# Finding the pressure that gives Y2GaInS6 (P-6m2) the wanted lattice parameter a

Goal: find the pressure at which Y2GaInS6 (P-6m2) has a lattice parameter a of 4.179 Å, give or take 0.004 Å. Method: r2SCAN in VASP. The settings we could run are 0, 1.5, 3, 4.5 and 6 GPa. Nothing in between was computed.

The first calculation, at 0 GPa, gives 4.226 Å.

The value so far is too high. Since pressure usually shortens the lattice parameters, the next run goes to 3 GPa, which gives 4.178 Å.

Close enough to the target of 4.179 Å. Done after two runs.

An interpolation between runs puts exactly 4.179 Å at about 2.94 GPa.